Using G0W0@LDA in ABINIT 10.8.3, we calculate the band gap of SiC (zinc blende) at several settings of the shear strain between [001] and [110], looking for the one that gives 2.13 eV within 0.01 eV. The geometry of each crystal comes from an earlier relaxation with PBE, a separate method. Runs are available at 0, +1.5, +3 and +4.5 % and at no other settings.

A first calculation at 0 % yields 2.30 eV.

The value from the first run, made at the end of the range, is too high. The remaining settings all lie on one side, so +3 % comes next. It yields 2.13 eV.

At +3 % we get 2.13 eV, which meets the target. The search needed two runs.